Search over biaxial strain in the (0001) plane for a target strain normal to the plane of ScInO3 (R3c)

Which biaxial strain in the (0001) plane gives ScInO3 (R3c) a strain normal to the plane of 2.4 % within 0.2 %? Calculations with PET-OMAD-S in UPET answer this. Only -2, -1, +1 and +2 % can be used as settings for the runs.

We start at +1 % and obtain -1.0 %. The search moves to -1 %, because the value is too low and a crystal that is stretched in a plane usually gets thinner across it. The result there is 1.3 %. The last two runs, joined by a straight line, point to about -2.0 %. At -2 %, the nearest setting available, the result is 2.4 %. This meets the target within the tolerance, which ends the search.